The aim was to find the pressure at which the volume per atom of YScAl2O6 (R32) reached 9.610 Å³, within 0.010 Å³. Calculations with PBEsol in VASP were used. Runs were possible only at 0, 1.5, 3, 4.5 and 6 GPa.

A first calculation at 4.5 GPa returned 9.543 Å³. The last value came out too low. As pressure lowers the volume per atom, the appropriate side was clear, and 3 GPa produced 9.608 Å³. As this lay within the tolerance, the search stopped here, having used two runs.